Here we have 11 crystals that contain molybdenum, and we look for one with a band gap of 0.5 eV, within 0.1 eV. The band gap is calculated for one candidate at a time with HSE06@PBE in GPAW 26.7.0. A different method, LDA, was used earlier to relax the crystal structures.

We already have the mean atomic mass for all candidates, as listed here:

```
candidate	structure	mean atomic mass (u)
CaMoO4	I4_1/a	33.34
W3MoO12	I4mm	52.47
WMo2Sn6	C222	120.89
Li2ZrMoO6	R-3	29.70
Sr2ZnMoO6	Fm-3m	43.26
MoSn2	P6_222	111.12
MoTeO6	P4/mmm	39.94
WMoO6	P4mm	46.97
BaSrZnMoO6	R-3m	48.23
WMoO6	Imma	46.97
BaSrZnMoO6	F-43m	48.23
```

Earlier results tell us something useful about crystals that contain molybdenum: when the mean atomic mass is higher, the band gap is mostly smaller. This guides which candidate we pick.

1. We start with WMoO6 (Imma). Its band gap comes out as 1.8 eV.
2. We are above the target, which points to a higher mean atomic mass. The next candidate is W3MoO12, with a mean atomic mass of 52.47 u, and it gives 2.0 eV.
3. Here the rule of thumb fails, since W3MoO12 gives a value further from the target. The mean atomic mass is not all that matters, so we keep searching. Since the result is too high, the next candidate should have a higher mean atomic mass. We take MoSn2 (111.12 u) and get 0.7 eV.
4. Following a straight line through the two latest results, we want a mean atomic mass near 120.14 u. WMo2Sn6, with 120.89 u, is the closest one left. It gives 0.5 eV.

This crystal meets the target of 0.5 eV, so no more candidates need to be checked. In total the search took four runs.